The volume per atom of TiCu (P4/nmm) as a function of pressure

For TiCu (P4/nmm), the pressure is sought at which the volume per atom equals 13.81 Å³ within a tolerance of 0.03 Å³. The volume per atom is calculated with PET-MAD-S 1.6 using UPET. Calculations are available only at 0, 1.5, 3 and 6 GPa.

Initially, a run is made at 6 GPa. It returns 13.54 Å³. Because pressure lowers the volume per atom, a value that is too low points to 3 GPa as the next setting. This run gives 13.82 Å³. The value is thus close enough to the target of 13.81 Å³, and the search concludes. By interpolation between the runs, the exact target of 13.81 Å³ would correspond to about 3.11 GPa.